Target: a mean nearest-neighbour distance of 2.190 Å ± 0.020 Å, among 11 crystals of space group Cm that contain nitrogen. Each mean nearest-neighbour distance is calculated individually with r2SCAN in VASP. The candidates and their known mean atomic masses are listed here.

| candidate | mean atomic mass (u) |
|---|---|
| Zr3NbWMoN6 | 60.87 |
| SiGeN2O | 28.95 |
| B6P5N | 19.48 |
| MgSiGeSnN4 | 37.47 |
| Hf5PCN3 | 97.75 |
| Ti2TaN3 | 53.12 |
| AlGaIn2N4 | 47.80 |
| AlIn2AsN2 | 59.93 |
| In2AsN | 79.64 |
| VSb3N5 | 54.03 |
| YSc2In3N6 | 50.61 |

For crystals of space group Cm that contain nitrogen, earlier results link a higher mean atomic mass to a larger mean nearest-neighbour distance in most cases. This trend guides which candidate is tried next.

Starting with MgSiGeSnN4, we obtain a mean nearest-neighbour distance of 1.846 Å.

Since the value is too low, we choose In2AsN, whose mean atomic mass is higher at 79.64 u. The result is 2.325 Å.

A straight line through the two latest results suggests a mean atomic mass of about 67.75 u. The next run is for Zr3NbWMoN6, at 60.87 u, and gives 2.201 Å.

With this result, the sought crystal is found and the search is complete.